Goal: find a crystal among 11 crystals that contain gallium with a band gap of 2.42 eV ± 0.10 eV. Each candidate gets its own PBE0@PBE run in GPAW 26.7.0. The crystal structures were relaxed with r2SCAN beforehand. Each candidate's mean atomic mass is already available. The list:

```json
[
  {"candidate": "Ga2O3", "structure": "C2/m", "mean atomic mass (u)": 37},
  {"candidate": "Al2GaAs3", "structure": "P3m1", "mean atomic mass (u)": 58},
  {"candidate": "YGa5N6", "structure": "P-3m1", "mean atomic mass (u)": 43},
  {"candidate": "GaAlN2", "structure": "Cm", "mean atomic mass (u)": 31},
  {"candidate": "AlGaS3", "structure": "Cc", "mean atomic mass (u)": 39},
  {"candidate": "AlGaInN3", "structure": "P2_1", "mean atomic mass (u)": 42},
  {"candidate": "AlGa2InS6", "structure": "R3", "mean atomic mass (u)": 47},
  {"candidate": "AlGa2Sb2As", "structure": "Imm2", "mean atomic mass (u)": 81},
  {"candidate": "Ga3In2B3N8", "structure": "Pm", "mean atomic mass (u)": 36},
  {"candidate": "GaIn3P4", "structure": "Pm", "mean atomic mass (u)": 67},
  {"candidate": "AlGaIn2AsP3", "structure": "P1", "mean atomic mass (u)": 62}
]
```

The choice leans on earlier results for crystals that contain gallium, where a higher mean atomic mass has mostly meant a smaller band gap.

The first run is for AlGa2Sb2As: 1.49 eV. The result is below the target, so the next candidate should have a lower mean atomic mass. GaIn3P4 has 67 u and comes out at 2.10 eV. Too low. Going to a lower mean atomic mass, I picked Al2GaAs3 (58 u), which gives 2.57 eV. A straight line through the last two results puts the target at a mean atomic mass of about 61 u. Among the remaining candidates, AlGaIn2AsP3 comes nearest, at 62 u. It gives 2.34 eV. That matches the target of 2.42 eV, and the search is done after four runs.